### Finding the biaxial strain in the (001) plane at which Lu2Si2O7 (C2/m) reaches a set minimum direct gap

The task is to find the biaxial strain in the (001) plane at which Lu2Si2O7 (C2/m) has a minimum direct gap of 4.68 eV, within 0.02 eV. The runs use PBE in Quantum ESPRESSO. At settings other than 0, +1, +2 and +3 %, no runs are possible.

A first calculation at 0 % yields 4.90 eV.

At the outermost setting the value was already too high. The remaining settings therefore all lie on one side, and +1 % comes next, giving 4.80 eV.

Next comes +2 %, the available setting nearest to +2.2 %, where a straight line through the last two runs reaches the target. It gives 4.69 eV.

Here the result meets the target of 4.68 eV within the tolerance, and the search is finished.

The table below collects every run from the steps above, in the order they were carried out.

```
strain (%)	minimum direct gap (eV)
0	4.90
1	4.80
2	4.69
```